Which of 13 point defects in crystals that contain titanium has a substitution energy of 7.9 eV, within 0.2 eV? The substitution energy is calculated for one candidate at a time, with MACE-MPA-0 in MACE 0.3.16.

For each candidate, the change in volume per atom was calculated earlier. These values appear below.

```json
[
  {"candidate": "Ti3SiC2", "crystal structure": "P6_3/mmc", "defect": "P-doped, cell of 48 atoms", "change in volume (%)": 1.70},
  {"candidate": "Ti4Al3Ga", "crystal structure": "Pmmm", "defect": "Nb-doped, cell of 32 atoms", "change in volume (%)": 0.21},
  {"candidate": "ZrHfTi2N4", "crystal structure": "C2/m", "defect": "Bi-doped, cell of 32 atoms", "change in volume (%)": 4.58},
  {"candidate": "Ti2CuS4", "crystal structure": "spinel", "defect": "Zr-doped, cell of 28 atoms", "change in volume (%)": 1.64},
  {"candidate": "TiSiC2", "crystal structure": "P3m1", "defect": "N-doped, cell of 36 atoms", "change in volume (%)": -0.81},
  {"candidate": "TiNbAl2Ru4", "crystal structure": "R-3m", "defect": "Ge-doped, cell of 32 atoms", "change in volume (%)": -0.22},
  {"candidate": "TiAl6W", "crystal structure": "P4/mmm", "defect": "Fe-doped, cell of 32 atoms", "change in volume (%)": -0.14},
  {"candidate": "TiTaSi2", "crystal structure": "Immm", "defect": "Sb-doped, +1% biaxial strain in the (010) plane, cell of 32 atoms", "change in volume (%)": 3.49},
  {"candidate": "Ti2AlC", "crystal structure": "P6_3/mmc", "defect": "O-doped, cell of 32 atoms", "change in volume (%)": -0.72},
  {"candidate": "TiPt3", "crystal structure": "Cu3Au type", "defect": "Mn-doped, cell of 32 atoms", "change in volume (%)": -0.27},
  {"candidate": "HfTiS4", "crystal structure": "Pc", "defect": "Cl-doped, cell of 24 atoms", "change in volume (%)": 1.03},
  {"candidate": "Ti2Si3Ge", "crystal structure": "P2", "defect": "Bi-doped, cell of 36 atoms", "change in volume (%)": 1.95},
  {"candidate": "HfTiN2", "crystal structure": "Cmmm", "defect": "V-doped, cell of 24 atoms", "change in volume (%)": -0.48}
]
```

Earlier results for point defects in crystals that contain titanium show that those with a larger change in volume per atom mostly have a higher substitution energy. This trend guided the choice of candidates. The search begins with Bi-doped Ti2Si3Ge, which gives 1.9 eV. The result is too low. The next crystal, Bi-doped ZrHfTi2N4, has a larger change in volume per atom of 4.58 %. It yields 7.9 eV. This crystal is therefore the one sought.